# Finding the biaxial strain in the (010) plane that gives Bi2Se3 (Pnma) a chosen volume per atom

For Bi2Se3 (Pnma), we look for the biaxial strain in the (010) plane that gives a volume per atom of 27.20 Å³ (within 0.04 Å³). Calculations with MACE-MPA-0+D3(BJ) in MACE will tell us. The available settings are -2.4, -1.6, -0.8 and 0 %. No values in between can be computed here.

Run one, at 0 %, gives 27.91 Å³.
So far the value is too high. Since stretching a crystal usually gives it more volume, the search moves to -1.6 %. That run gives 27.43 Å³.
From a straight line through the last two results, we expect the target near -2.37 %. The nearest setting on offer is -2.4 %. There we get 27.20 Å³.
This is close enough to the target of 27.20 Å³. We stop here.